Search among crystals of space group Pm-3n for a specified value of the density

Among 9 crystals of space group Pm-3n, the one with a density of 10.64 g/cm³, within 0.40 g/cm³, is sought. The density is calculated for one candidate at a time with PBEsol in the unnamed plane-wave code.

Known values of the mean atomic mass are collected for every candidate in the table below.

| candidate | mean atomic mass (u) |
|---|---|
| AlN | 20.5 |
| Rh | 102.9 |
| Be | 9.0 |
| NaCl3 | 32.3 |
| Nb3Sn | 99.4 |
| Ca | 40.1 |
| Mn | 54.9 |
| Cr3Ru | 64.3 |
| Hf | 178.5 |

For crystals of space group Pm-3n, a higher mean atomic mass has been found in earlier results to go mostly with a higher density, and the selection was guided accordingly.

A first calculation is performed for Cr3Ru and yields a density of 8.93 g/cm³. As the value falls short of the target, a candidate with a higher mean atomic mass is chosen, namely Nb3Sn (99.4 u), which yields 9.08 g/cm³. A crystal with a higher mean atomic mass is required because the result lies below the target. Rh, with a mean atomic mass of 102.9 u, is calculated next and gives 12.21 g/cm³. The search was concluded without a match. The mean atomic mass required to reach 10.64 g/cm³ was estimated from the preceding results and the guiding rule to lie between 99.4 u and 102.9 u, but none of the untried candidates has a value in that range. The nearest value, 9.08 g/cm³, was found for Nb3Sn.